Calculations with MACE-MPA-0 in MACE are used to find the share of O replaced by N at which the distance to the site's neighbours of Ta2O5 (Cmmm) comes to 1.979 Å, within 0.002 Å. The available runs cover 0, 5, 10 and 20 % and nothing in between.

At 5 %, the first calculation yields 1.943 Å. That is too low, and a single run does not show which way to go, so a second run follows at 0 %. It gives 1.942 Å. That step went the wrong way, so the next run lies on the other side, at 10 %. It gives 1.960 Å. The last two results, joined by a straight line, suggest about 20.6 %. At 20 %, the nearest setting on offer, the value is 1.978 Å. The value meets the target of 1.979 Å within the tolerance. The search is complete after four runs.